The task was to determine the biaxial strain in the (010) plane that brings the volume per atom of WMoSi2Ge2 (C2/m) to 14.232 Å³ within 0.030 Å³. I used PET-OMAD-S in UPET for this. Runs are possible only at the following settings: -1.5, -0.75, 0, +0.75 and +1.5 %.

I began at 0 %, which gave 14.081 Å³. With the result too low, I relied on the fact that stretching a crystal usually gives it more volume. That points towards +0.75 %, which gave 14.231 Å³. With this result the target is met within the tolerance, after two runs.